The search varies the thickness of a film with (10-10) faces until the minimum direct gap of BP (wurtzite) matches 1.313 eV within 0.020 eV, using PBEsol in VASP. Only the settings 8.3, 11, 13.8 and 16.5 Å are available for this search.

The search begins at 16.5 Å, which yields 1.247 eV. The opening run takes the outermost setting and falls short of the target. No setting lies further out, so the next candidate is 13.8 Å. It gives 1.320 eV. The value falls within the tolerance of the target, which ends the search.